The aim is to find which of 12 crystals of space group I-4 has a shear modulus of 17 GPa, within 4 GPa. The shear modulus is calculated for one candidate at a time with SevenNet-l3i5 in SevenNet. From earlier calculations, the mean nearest-neighbour distance of each candidate is known. The values are given in the following table.

```
candidate	mean nearest-neighbour distance (Å)
Sc2CdTe4	2.8185
YMg4NbO8	1.9261
Cu2HgSnSe4	2.4910
TaNbAl2O8	1.8352
Ga4SbAsP2	2.4417
Ga2CuAuSe4	2.4683
Mg4NbInO8	1.9236
CdHg4Te4Se	2.8087
Cd2SiSnP4	2.3790
MgBeSi2As4	2.3598
Si4SnC5	1.9262
Si4GeC5	1.9070
```

Among crystals of space group I-4, a larger mean nearest-neighbour distance has mostly gone together with a lower shear modulus in earlier results, and the choice was made accordingly.

The first candidate is Mg4NbInO8, with a shear modulus of 29 GPa.

Since the value is too high, the next candidate should have a larger mean nearest-neighbour distance. YMg4NbO8 (1.9261 Å) is chosen and gives 27 GPa.

The result is too high, so a crystal with a larger mean nearest-neighbour distance is chosen next: Si4SnC5, with 1.9262 Å. It gives 123 GPa.

For Si4SnC5, the result moved away from the target despite the rule of thumb. This indicates that mean nearest-neighbour distance alone is not decisive. Since the value is too high, the next candidate should have a larger mean nearest-neighbour distance. Sc2CdTe4 (2.8185 Å) is chosen and gives 8 GPa.

From the last two results, a linear estimate gives roughly 2.7487 Å for the mean nearest-neighbour distance. The candidate left that comes nearest is CdHg4Te4Se (2.8087 Å). It gives 12 GPa.

Because the result is too low, Cu2HgSnSe4 is calculated next, as its mean nearest-neighbour distance of 2.4910 Å is smaller. It gives 16 GPa.

The search ends here, as this crystal fits the target. In total, six runs were made.